Among 9 crystals that contain copper, a crystal with an elastic constant C12 of 38 GPa, within 4 GPa, is sought. Each elastic constant C12 comes from an AM05 calculation in SIESTA, done one candidate after another. The table below lists the formation energy of each candidate, taken from earlier calculations.

```
candidate         formation energy (eV/atom)
NiCu2 (fluorite)                        0.64
Cu3AgO2 (R-3m)                         −0.26
SrCu2S2 (I4/mmm)                       −0.96
BaCu2S2 (I4/mmm)                       −1.00
InCu2Sb (P-6m2)                         0.07
CdCuS2 (P3m1)                          −0.25
HfCu (CsCl type)                       −0.08
CaCu2S2 (I4/mmm)                       −0.88
GaCuBTe4 (I-4)                          0.05
```

Among crystals that contain copper, a higher formation energy has mostly gone with a higher elastic constant C12 in earlier results. The search uses this as a guide.

Starting with Cu3AgO2, the elastic constant C12 comes out as 72 GPa. Too high. Next comes SrCu2S2, whose formation energy is lower at −0.96 eV/atom, and it gives 31 GPa. A straight line through the last two results puts the target at a formation energy of about −0.84 eV/atom. Of those left, CaCu2S2 comes nearest (−0.88 eV/atom), and it gives 36 GPa. The search is complete, since this crystal's result is within the tolerance.